The aim here is to find the biaxial strain in the (001) plane at which Fe2NiPt (P2/m) attains a mean nearest-neighbour distance of 2.577 Å, to within 0.003 Å. The answer comes from calculations with PET-OMat-S, run in UPET. Calculations are available only at the following settings: -1.5, -0.75, 0, +0.75 and +1.5 %.

Starting at −1.5 % gives a value of 2.558 Å. It is well established that stretching a crystal usually moves its atoms apart. As the current result was too low, the setting 0 % was the sensible next choice, and it returned 2.598 Å.

Drawing a straight line through the last two points places the target near −0.79 %. The run is made at −0.75 %, the nearest possible setting, and returns 2.578 Å. That is close enough to the target of 2.577 Å, so the search stops after three runs.

The following table summarises each of these runs in turn, from the first to the last.

```
strain (%)  mean nearest-neighbour distance (Å)
−1.5                                      2.558
0                                         2.598
−0.75                                     2.578
```